The aim is to find, among 8 crystals that contain calcium, a crystal whose energy of the first bright exciton comes to 4.96 eV within 0.06 eV. The energy of the first bright exciton of one candidate at a time is calculated with HSE06+BSE in VASP. The calculations start from crystal structures that had previously been relaxed with HSE06.

Earlier calculations give the refractive index at 589 nm with excitons of each candidate, and these values are listed in the following table.

<table>
<tr><th>candidate</th><th>structure</th><th>refractive index at 589 nm, with excitons</th></tr>
<tr><td>Ca3Nb2O8</td><td>C2/m</td><td>1.969</td></tr>
<tr><td>Ca3NbVO8</td><td>Cm</td><td>1.990</td></tr>
<tr><td>CaNbNO2</td><td>P4mm</td><td>2.257</td></tr>
<tr><td>CaO</td><td>rock salt</td><td>2.005</td></tr>
<tr><td>CaPb3F8</td><td>Pm-3m</td><td>1.941</td></tr>
<tr><td>CaPbF4</td><td>P4/mmm</td><td>1.815</td></tr>
<tr><td>Ca3V2O8</td><td>C2/m</td><td>2.027</td></tr>
<tr><td>Ca3PbF8</td><td>Pm-3m</td><td>1.681</td></tr>
</table>

Since earlier results for crystals that contain calcium show that those with a higher refractive index at 589 nm with excitons mostly have a lower energy of the first bright exciton, the refractive index at 589 nm with excitons served as a guide in choosing the next candidate.

The search begins with Ca3V2O8, and the calculation gives 4.00 eV.

The result is too low. A crystal with a lower refractive index at 589 nm with excitons is chosen next, namely CaPbF4, with 1.815, and the calculation gives 4.93 eV.

This crystal is therefore the one the search was looking for, found after two runs.